Target: a band gap of 1.98 eV for AuBr (single layer), within 0.01 eV. The setting varied is strain along the line at right angles to a shortest lattice vector under uniaxial stress, and each run is carried out with WC in FLEUR MaX-R8.1. The crystal structures were relaxed beforehand with PBEsol. No intermediate settings are available, as runs are limited to 0, +1.5, +3 and +6 %.

We start at 0 %, which gives 1.88 eV.

With the first run at the limit of the range giving too low a value, the remaining settings all lie on one side of it. Of these, +1.5 % is taken next. The result is 1.89 eV.

Since the value has moved towards the target but not reached it, +3 % is tried next, with a result of 1.93 eV.

A linear estimate from the last two results puts the target at roughly +4.9 %, so the next run is at +6 %. It gives 1.98 eV.

With this value inside the tolerance, the workflow finishes.